Lattice parameter c of LaYTi2O6 (P4/mmm) as a function of pressure

Which pressure brings the lattice parameter c of LaYTi2O6 (P4/mmm) to 3.83 Å? We accept results within 0.01 Å. Each run is done with VASP 6.6.1 at the PBEsol level. Runs are only possible at 0, 3, 6 and 9 GPa.

At 0 GPa, the first calculation gives 3.87 Å. The last result is too high. The relevant physics is that pressure usually shortens the lattice parameters. 6 GPa lies on the side this suggests. Its result is 3.83 Å. The result falls within the tolerance. The search is done, with two runs in total.